Which of 11 films that contain tin has an ionisation energy of 5.139 eV, to within 0.100 eV? To find out, the ionisation energy is calculated for one candidate at a time with LDA in SIESTA 5.4.2. Before any of these values were calculated, the structures were relaxed using r2SCAN.

The table that follows sets out the band gap for each candidate, taken from earlier calculations.

```
candidate,crystal structure,film,band gap (eV)
IrSnSe(100),P2_1/c,11.8 Å,0.2
Sr2HfSnO6(100),I4/m,11.4 Å,2.6
Ge2SnO6(001),C2/c,10.6 Å,1.1
SnSiO4(110),C222_1,10.2 Å,2.5
SnPb4S5(010),Immm,5.8 Å,1.4
SnPb4TeS4(11-20),R3m,4.2 Å,1.3
GeSnSeS(11-20),R3m,6.0 Å,0.9
GeSnSb2Te5(010),Cm,12.4 Å,0.6
Ge4SnTe4Se(11-20),R3m,8.4 Å,0.8
Si5Sn(010),Imm2,"11.9 Å, H-capped",0.6
Si3Sn(001),Cmcm,"4.0 Å, H-capped",2.0
```

Earlier results for films that contain tin show that those with a larger band gap mostly have a higher ionisation energy as well, which helps to guide the choice.

For SnPb4TeS4(11-20), the first crystal calculated, the ionisation energy is 4.681 eV.

The last result is too low. Going to a larger band gap means SnPb4S5(010), with 1.4 eV, and its result is 4.514 eV.

The result for SnPb4S5(010) moved away from the target, against the rule of thumb, so the band gap is not all that counts. The search goes on. Since the value is below the target, a crystal with a larger band gap comes next. Si3Sn(001), whose band gap is 2.0 eV, yields 5.145 eV.

With that result, the search has found its crystal, after three runs.